Which of 14 crystals of space group R3m that contain arsenic has an elastic constant C44 of 24.57 GPa, within 0.60 GPa? The elastic constant C44 is calculated with SevenNet-0+D3(BJ) in SevenNet, one candidate at a time.

The table below lists the mean nearest-neighbour distance for each candidate, as obtained in earlier calculations.

```
candidate     mean nearest-neighbour distance (Å)
AlGa2InSbAs3                               2.5125
AlGa4As5                                   2.4551
ZnAlAsSe                                   2.4263
LuTlAsCl                                   2.8333
Sb2As2Te5Se                                2.9122
GaInAs2                                    2.5111
GaAlAs2                                    2.4528
AlHgAsSe                                   2.4616
SbAsTe2S                                   2.8405
Al2Ga2SbAs3                                2.4657
NaBiAsBr                                   2.8032
InCdAsTe                                   2.6826
AlGa4As4P                                  2.4225
SbAsTeSe2                                  2.7790
```

Previous results show that, for crystals of space group R3m that contain arsenic, the mean nearest-neighbour distances and elastic constants C44 mostly move in opposite directions: a larger mean nearest-neighbour distance goes with a lower elastic constant C44. The choice was made accordingly.

First run, GaAlAs2: elastic constant C44 26.89 GPa. Since the result is too high, AlGa2InSbAs3 follows, its mean nearest-neighbour distance being larger at 2.5125 Å. It gives 14.55 GPa. The target corresponds, by a straight line through the two latest results, to a mean nearest-neighbour distance of about 2.4640 Å. Al2Ga2SbAs3 is closest at 2.4657 Å. It gives 18.54 GPa. Too low. Next is AlGa4As5, whose mean nearest-neighbour distance is smaller (2.4551 Å). Result: 24.77 GPa. This result meets the target of 24.57 GPa, so the crystal sought has been found, after four runs.